Finding the strain along a shortest lattice vector under uniaxial stress at which ZrPtSe2S2 (single layer) reaches a target minimum direct gap

The minimum direct gap of ZrPtSe2S2 (single layer) is to be brought to 0.697 eV, within 0.007 eV. The required strain along a shortest lattice vector under uniaxial stress is found by runs with GFN1-xTB, done in tblite 0.8.0. No settings other than 0, +1.5, +3 and +4.5 % can be used for the runs.

A first run at +4.5 % gives 0.603 eV. Too low a value was returned by the first run. That run had been made at an extreme setting. For this reason the remaining candidates all lie on one side, and +1.5 % is taken next. The result is 0.699 eV. The result is close enough to 0.697 eV, and the search is complete. An interpolation between the runs places exactly 0.697 eV at about +1.56 %.